**Screening crystals of space group Pm for a set value of effective electron mass**

Goal: find which of 12 crystals of space group Pm has an effective electron mass of 0.46 mₑ, within 0.02 mₑ. Candidates are calculated one at a time with rev-vdW-DF2 in Quantum ESPRESSO 7.5. The minimum direct gap of each candidate is known from earlier calculations:

```
candidate	minimum direct gap (eV)
Ge8Te2Se5S	0.7
Pb8Te3Se4S	0.3
Mg2ZnGe3O6	1.8
Sn2Pb2Se3S	0.8
Ge4SeS3	1.1
SnPbI2Br2	1.7
MgCdSn2O4	1.2
WMo3O12	2.3
Ge5Sn3Se5S3	0.8
AlB3N4	3.6
WMo3Te4Se4	0.9
W4Te7S	0.7
```

In earlier results for crystals of space group Pm, the effective electron mass is mostly larger where the minimum direct gap is larger. This is used to pick candidates.

The first calculation, for AlB3N4, gives 0.67 mₑ. This is too high, so next is a crystal with a smaller minimum direct gap: WMo3O12, with 2.3 eV. It gives 0.88 mₑ. Contrary to the rule of thumb, WMo3O12 moved the result away from the target. Minimum direct gap alone does not decide it, and we go on. Since the value is too high, we pick Ge8Te2Se5S, whose minimum direct gap is smaller at 0.7 eV. The result is 0.22 mₑ. A straight line through the last two results meets the target at a minimum direct gap of about 1.3 eV, so we calculate MgCdSn2O4, the nearest remaining at 1.2 eV, and get 0.46 mₑ. This is the crystal that was looked for, and the search ends.